Using HSE06 in VASP, we calculate the band gap of 8 crystals that contain strontium one by one until a value of 1.5 eV, within 0.1 eV, is found. Values of volume per atom for all candidates, known from earlier calculations, are collected in the table below.

<table>
<tr><th>candidate</th><th>structure</th><th>volume per atom (Å³)</th></tr>
<tr><td>BaSrPb4</td><td>P2/m</td><td>36.495</td></tr>
<tr><td>SrMg2Sb2</td><td>P-3m1</td><td>30.278</td></tr>
<tr><td>Sr2VAlO6</td><td>Fm-3m</td><td>10.878</td></tr>
<tr><td>SrPb2</td><td>CdI2 type</td><td>35.131</td></tr>
<tr><td>SrCa2Te3</td><td>C2/c</td><td>34.187</td></tr>
<tr><td>BaSrScSbO6</td><td>R3</td><td>13.477</td></tr>
<tr><td>Sr2AuAs</td><td>Heusler</td><td>27.855</td></tr>
<tr><td>Sr3SiO</td><td>Imma</td><td>25.602</td></tr>
</table>

The choice of candidates follows a trend from earlier results for crystals that contain strontium: a larger volume per atom mostly comes with a smaller band gap.

BaSrScSbO6 is calculated first and gives a band gap of 5.6 eV.

Since the result exceeds the target, the next candidate has a larger volume per atom. This is SrPb2 (35.131 Å³), which gives 0.0 eV.

Linear estimation from the last two results points to a volume per atom of about 29.331 Å³. We take SrMg2Sb2, whose volume per atom of 30.278 Å³ is the closest available, and obtain 1.5 eV.

This matches the target of 1.5 eV, so the search ends with this crystal.